An effective hole mass of 0.63 mₑ, within 0.08 mₑ, is the target for a search among 10 crystals that contain antimony. Each candidate is calculated in turn with revTPSS in VASP 6.6.1. The geometries used here were obtained from an earlier relaxation with r2SCAN. Values of band gap from earlier calculations are available for all candidates. They are given below.

```
candidate,band gap (eV)
NaSb (P2_1/c),0.511
Cd2BiSbO6 (R3),1.791
Sc2Hg3Sb4 (P-43m),0.403
KSb (P2_1/c),0.799
Na3SbO4 (I-43m),2.423
Al7Sb2As2P3 (R3m),0.339
CdSbO3 (R3),1.316
Al3SbAs2 (I-4m2),1.179
CsSb (P2_1/c),0.701
AlIn2SbP2 (I-4m2),0.513
```

For crystals that contain antimony, earlier results indicate that the effective hole mass is mostly larger where the band gap is larger. Candidates are chosen accordingly. A value of 2.10 mₑ is calculated for the first candidate, Cd2BiSbO6. As the last value lies above the target, CsSb, with a smaller band gap of 0.701 eV, follows. It yields 0.60 mₑ. This crystal is therefore the one sought, and the search ends after two runs.